The aim is to find the biaxial strain in the (110) plane at which RuSn2 (I4/mcm) has a maximum zone-centre phonon frequency without LO shift of 237 cm⁻¹, within 2 cm⁻¹. Each run is an r2SCAN calculation in the unnamed plane-wave code. The available settings are -2, -1, 0, +1 and +2 %, and no others can be run.

The first setting is 0 %, and it gives 229 cm⁻¹. This is below the target, and one run cannot tell which way to move. A second run at -2 % gives 247 cm⁻¹.

By a linear estimate from the last two runs, the target lies at about -0.9 %. The next run uses the nearest setting, -1 %, and gives 238 cm⁻¹. That lies within the tolerance around the target of 237 cm⁻¹. The search stops here.